## The strain along [001] under uniaxial stress that gives CaMgSi (Pnma) a chosen maximum zone-centre phonon frequency without LO shift

For CaMgSi (Pnma), the maximum zone-centre phonon frequency without LO shift depends on strain along [001] under uniaxial stress. The aim is a value of 299.1 cm⁻¹, within 0.5 cm⁻¹. The calculations are done with PET-OMat-S+D3(BJ) in UPET 0.3.1. The settings at which a calculation may be performed are restricted to 0, +0.8, +1.6 and +2.4 %.

At 0 %, the first run yields 308.3 cm⁻¹.

The first run used a setting at one end of the range. Its result was too high. Only settings on one side remain. The next run uses +1.6 %. It gives 301.3 cm⁻¹.

A linear estimate puts the target near +2.10 %. The nearest setting available is +2.4 %. There the result is 298.9 cm⁻¹.

This result is within the tolerance. In total the search used three runs.